The search looks among 10 crystals of space group F222 for one with a formation energy of -0.4780 eV/atom, within 0.0300 eV/atom. Each candidate is calculated in turn with LDA in VASP. Earlier calculations give the mean nearest-neighbour distance of each candidate. The table below lists them.

```
candidate   mean nearest-neighbour distance (Å)
Al3Cd5                                    2.851
TiTaSi2Ge2                                2.566
TaNbSi4                                   2.534
TiTaSi4                                   2.519
ZrWSi4                                    2.538
ZrNiSi2Ge2                                2.645
TiVSi4                                    2.472
ZrTaSi4                                   2.575
Zn5Al3                                    2.700
HfNiSi2Ge2                                2.641
```

Earlier results for crystals of space group F222 suggest a rule. A larger mean nearest-neighbour distance mostly comes with a higher formation energy. Candidates were chosen with this in mind.

The search starts with Zn5Al3. The result is 0.0293 eV/atom. The result is above the target. So the next candidate has a smaller mean nearest-neighbour distance: TiTaSi4, at 2.519 Å. It gives -0.6160 eV/atom. By a linear estimate, the target lies at a mean nearest-neighbour distance of about 2.558 Å. The nearest candidate left is TiTaSi2Ge2 (2.566 Å). It gives -0.4921 eV/atom. This is the crystal that was looked for. No further crystals were checked.